The task is to find the biaxial strain in the (001) plane at which ZnCd2Hg3Te3S3 (Cm) has a density of 6.72 g/cm³, to within 0.01 g/cm³, using calculations with LDA in CP2K 2026.2. The calculations in this exercise can only be run at the following settings: -1, -0.5, 0, +0.5 and +1 %.

We begin with a run at 0 %, which gives 6.80 g/cm³. Our current result is too high, and we know that stretching a crystal usually lowers its density. This tells us which side of the range to search, and the next run, with +1 %, gives 6.72 g/cm³. Since the value now falls within the tolerance, no further runs are needed, and the search finishes after two runs.